The target is a c-axis lattice thermal conductivity at 300 K of 39.34 W/(m K) ± 0.20 W/(m K) for ZnS (zinc blende). The required strain along [111] under uniaxial stress is found from PET-MAD-S 1.6 runs in UPET 0.3.1. The accessible settings are restricted to -1, -0.5, +0.5 and +1 %.

At -0.5 %, the result is 41.10 W/(m K). The result lies above the target. To find the direction, we calculate at +1 % and obtain 38.13 W/(m K). Linear estimation puts the target at about +0.39 %. The nearest setting available is +0.5 %, giving 39.46 W/(m K). The result lies within tolerance, so the search stops after three runs.